**Searching crystals that contain vanadium for a target formation energy**

Here the question is which of 13 crystals that contain vanadium gives a formation energy of -0.5784 eV/atom. A deviation of 0.0800 eV/atom is allowed. The formation energy is calculated candidate by candidate, using PBEsol in VASP. Earlier calculations give the volume per atom of each candidate. The table lists them.

```
candidate         volume per atom (Å³)
VZnCrO4 (Imma)                   10.19
NbV2RuO8 (Cmmm)                  10.21
VWB2 (Amm2)                       9.58
ScV2N2Cl (P-6m2)                 11.94
Ta3VC4 (P2_1/m)                  10.48
LuYV2O8 (I-4)                    11.43
V2GePbO6 (Fm-3m)                 11.02
V5Ir (Cmmm)                      13.00
HfVNiPt5Si8 (Pm)                 14.77
Ti2V2SiGe (P4mm)                 14.37
LuVMo2 (P2/m)                    16.58
V3Ni (Pm-3n)                     12.25
VWSi4 (P4/mmm)                   12.95
```

Earlier results cover crystals that contain vanadium. In them, the formation energy is mostly higher where the volume per atom is larger. This helps decide which candidate to try. Ti2V2SiGe is calculated first. The result is -0.6774 eV/atom. This lies below the target. A larger volume per atom should help. HfVNiPt5Si8 is taken next, with a volume per atom of 14.77 Å³. The result is -0.5998 eV/atom. This is the crystal we were looking for.